It was to be determined which of 12 crystals that contain magnesium has an effective hole mass of 0.442 mₑ within 0.040 mₑ. Candidates were calculated one after the other using GPAW at the r2SCAN+D3(BJ) level. From earlier calculations, the following values of band gap are available for the candidates.

```
candidate,structure,band gap (eV)
MgCd2SnO4,Amm2,0.86
Mg2Si,antifluorite,0.43
CaMg2Bi2,P-3m1,1.09
Mg2C,antifluorite,1.12
MgH2O2,P-3m1,5.37
Mg2SO4,P2/c,0.99
MgCd3Se2S2,Cmm2,1.77
Mg2In2Te2S3,P-3m1,1.51
MgCl2,CdI2 type,6.42
MgZnI4,P2/m,2.45
MgI2,CdI2 type,4.17
MgSn3O4,I4mm,1.56
```

Earlier results for crystals that contain magnesium show that those with a larger band gap mostly have a larger effective hole mass. This is used to guide the choice of candidates.

The search was started with Mg2C. Its effective hole mass was found to be 0.392 mₑ. Since the last result was too low, a candidate with a larger band gap was taken. For Mg2In2Te2S3 (1.51 eV), 0.300 mₑ was obtained. Against expectation, the value for Mg2In2Te2S3 lies further from the target. Evidently the band gap does not determine the outcome alone. The search was continued. A result below the target was obtained, so MgZnI4 was selected, having a larger band gap of 2.45 eV. The calculation gave 0.711 mₑ. A linear estimate from the last two results indicated a band gap of about 1.83 eV. The nearest remaining candidate, MgCd3Se2S2 (1.77 eV), yielded 0.427 mₑ. This crystal is therefore the one that was sought, and the search is ended.